# Which of the sheets that contain hafnium has the desired maximum atomic spin moment

Which of 10 sheets that contain hafnium has a maximum atomic spin moment of 1.794 μB, within 0.020 μB? To answer this, PBE+D3(BJ) calculations are run in VASP on one candidate after another. Earlier calculations give the density of states near the Fermi level for each candidate, as shown in the following table.

```
candidate          form  DOS within 0.2 eV of the Fermi level (states/eV per atom)
ZrHfVSe6       2 layers                                                       0.50
ZrHfVTe6   single layer                                                       0.55
HfVTe2Se2  single layer                                                       0.49
HfVTe4     single layer                                                       0.52
HfTaVSe6       2 layers                                                       0.46
Hf2VSe2S4      2 layers                                                       0.48
HfVS4          4 layers                                                       0.45
Hf2VS6         2 layers                                                       0.45
Hf2VSe6        2 layers                                                       0.47
HfVSe4         2 layers                                                       0.44
```

The choice was guided by a trend seen in earlier results for sheets that contain hafnium, namely that a higher density of states near the Fermi level mostly comes with a larger maximum atomic spin moment. The first candidate is HfTaVSe6, and its maximum atomic spin moment comes out as 1.525 μB. As this is below the target, the next candidate is ZrHfVSe6, whose density of states near the Fermi level of 0.50 states/eV per atom is higher. Its calculation yields 1.785 μB. The result agrees with the target of 1.794 μB within the tolerance, and the search among the crystals ends here.